# Searching among crystals that contain gallium for a particular band gap

My aim was a crystal with a band gap of 2.286 eV, within 0.200 eV, chosen from 16 crystals that contain gallium. I calculated each candidate's band gap in turn with GLLB-SC in GPAW. Before these calculations, I had relaxed the crystal structures with PBE. The mean atomic mass is already known for all candidates, as listed here:

| candidate | mean atomic mass (u) |
|---|---|
| MgAlGaO4 (Imma) | 26.43 |
| AlGaIn2P4 (Pc) | 56.28 |
| GaCuPCl (I2_12_12_1) | 49.92 |
| ScGaO3 (R3c) | 32.54 |
| Al5GaAs6 (Pmm2) | 54.51 |
| GaCuO2 (P6_3/mmc) | 41.32 |
| Ga4SbAsP2 (Pmm2) | 67.19 |
| GaAlAs2 (Pmn2_1) | 61.64 |
| GaInCd2O5 (P6_3/mmc) | 54.37 |
| Al2Ga3BN6 (P3m1) | 29.83 |
| GaN (P6_3/mmc) | 41.87 |
| Ga3InP4 (Cm) | 55.99 |
| Ga3InN4 (Pc) | 47.50 |
| Al2GaInN4 (P-42m) | 36.82 |
| Al3Ga2As5 (Imm2) | 59.50 |
| Al2GaP3 (Cmc2_1) | 36.10 |

Earlier results for crystals that contain gallium show that those with a higher mean atomic mass mostly have a smaller band gap, and I used this to guide my choice. The search opens with AlGaIn2P4, whose band gap turns out to be 2.031 eV. The value is too low, so the next candidate has a lower mean atomic mass: GaInCd2O5, at 54.37 u, giving 1.729 eV. Against the rule of thumb, the result for GaInCd2O5 drifted away from the target. The mean atomic mass alone does not decide, and I went on. Since the value is too low, I chose Ga3InN4, with a mean atomic mass of 47.50 u, which is lower. The result is 1.887 eV. Drawing a straight line through the last two results, I expect the target near a mean atomic mass of 30.15 u. The closest candidate left is Al2Ga3BN6, at 29.83 u, which gives 4.189 eV. The linear estimate from the last two results is a mean atomic mass of about 44.44 u. GaN, with 41.87 u, is nearest among those left and gives 2.164 eV. With this, the search is over: this crystal is the one I was after.